### Searching crystals that contain hafnium for a given band gap

Our goal is to find, among 8 crystals that contain hafnium, a crystal with a band gap of 3.64 eV, to within 0.20 eV. The band gap is calculated with r2SCAN in the unnamed plane-wave code, one candidate at a time. We took the structures as relaxed with PBE and did not relax them again.

For every candidate we already know the mean atomic mass, listed below.

```json
[
  {"candidate": "HfTiO4 (Cm)", "mean atomic mass (u)": 48.4},
  {"candidate": "ZrHfGe2O8 (Cm)", "mean atomic mass (u)": 45.2},
  {"candidate": "HfTi3CN3 (R3m)", "mean atomic mass (u)": 47.0},
  {"candidate": "ZrHfO4 (R-3m)", "mean atomic mass (u)": 55.6},
  {"candidate": "HfNbAl6 (C2/m)", "mean atomic mass (u)": 54.2},
  {"candidate": "ZrHfCN (P3m1)", "mean atomic mass (u)": 73.9},
  {"candidate": "ZrHfTi2O8 (Pm)", "mean atomic mass (u)": 41.1},
  {"candidate": "ZrHf3P3C (Amm2)", "mean atomic mass (u)": 91.5}
]
```

Earlier results give a useful rule for crystals that contain hafnium: where the mean atomic mass is higher, the band gap is mostly smaller. We let this guide the choice. Starting with HfTi3CN3, the band gap is 0.00 eV. With the value below the target, ZrHfTi2O8 is tried next for its lower mean atomic mass of 41.1 u. The result is 3.67 eV. That matches the target of 3.64 eV, and we can stop after two runs.